**Lattice parameter a of Al6AsP5 (P-4m2) as a function of pressure**

For Al6AsP5 (P-4m2), we look for the pressure at which the lattice parameter a equals 3.851 Å within a tolerance of 0.003 Å. The answer is found by running PBEsol calculations in VASP 6.6.1 at several settings. Runs can be carried out at 0, 1, 2, 3 and 4 GPa and at no other settings.

The first run, at 0 GPa, gives 3.894 Å.

The result up to here was too high. Given that pressure usually shortens the lattice parameters, the appropriate next setting was 1 GPa, and it gave 3.879 Å.

Drawing a straight line through the two most recent results puts the target at about 2.9 GPa. The closest setting that can be used is 3 GPa, which gives 3.851 Å.

This meets the target of 3.851 Å within the tolerance, and the search stopped after three runs in total.